# A target band gap among crystals of three elements

Which of 9 crystals of three elements has a band gap of 0.393 eV, to within 0.020 eV? The band gap is calculated with PW91 in SIESTA, one candidate at a time. Crystal structures were relaxed with PBE+D3(BJ) before these calculations. Known in advance for every candidate is its mean atomic mass, given here.

| candidate | mean atomic mass (u) |
|---|---|
| PtSn2S6 (P-3m1) | 69 |
| PtSn2Te6 (P-3m1) | 133 |
| MoSeS (P-3m1) | 69 |
| MoSeS (P3m1) | 69 |
| W2TeSe3 (P3m1) | 122 |
| ScH3O3 (P2_1/c) | 14 |
| Sn2TeSe3 (P3m1) | 100 |
| Re2TeSe3 (P3m1) | 123 |
| Mo2TeSe3 (P3m1) | 93 |

In earlier results for crystals of three elements, the band gap was mostly smaller where the mean atomic mass was higher. This rule, limited to crystals of three elements, informs the selection.

For MoSeS (P3m1), the first candidate, the band gap is 0.594 eV. Since the value is too high, Mo2TeSe3 is chosen for its higher mean atomic mass of 93 u. Its result is 0.393 eV. This crystal is the one sought. The search is complete after two runs.